### The band gap across crystals that contain zinc: finding a match to a target

Among 13 crystals that contain zinc, we look for one with a band gap of 2.3 eV, within 0.2 eV. Each candidate is calculated in turn, using G0W0@PBE in VASP. The geometries used here come from an earlier relaxation with PBE. As a guide, the following table lists the mean atomic mass of each candidate, which is known beforehand.

<table>
<tr><th>candidate</th><th>mean atomic mass (u)</th></tr>
<tr><td>ZnPbTeSe (P3m1)</td><td>120</td></tr>
<tr><td>CaZnCdS3 (P3m1)</td><td>52</td></tr>
<tr><td>ZnBeSe2 (P3m1)</td><td>58</td></tr>
<tr><td>SrZnNF (P4/nmm)</td><td>47</td></tr>
<tr><td>ZnSiO3 (R32)</td><td>28</td></tr>
<tr><td>Mg3ZnO4 (Pm-3m)</td><td>25</td></tr>
<tr><td>MgZnS2 (P-4m2)</td><td>38</td></tr>
<tr><td>MgZn2Se3 (P3m1)</td><td>65</td></tr>
<tr><td>MgZnO2 (Pmc2_1)</td><td>30</td></tr>
<tr><td>Mg2ZnO3 (P-3m1)</td><td>27</td></tr>
<tr><td>ZnBeS2 (P3m1)</td><td>35</td></tr>
<tr><td>ZnTe (P6_422)</td><td>96</td></tr>
<tr><td>ZnBeO2 (P3m1)</td><td>27</td></tr>
</table>

For crystals that contain zinc, previous results suggest that the band gap is mostly smaller where the mean atomic mass is higher. The choice is guided by this. The first candidate is ZnSiO3, with a band gap of 5.1 eV. To bring the value down, we pick ZnTe, whose mean atomic mass of 96 u is higher. This yields 0.8 eV. Fitting a straight line to the last two results gives a mean atomic mass of about 72 u for the target. The best match left is MgZn2Se3, with 65 u, and it gives 2.4 eV. That matches 2.3 eV within the tolerance, so this crystal is the one sought, found after three runs.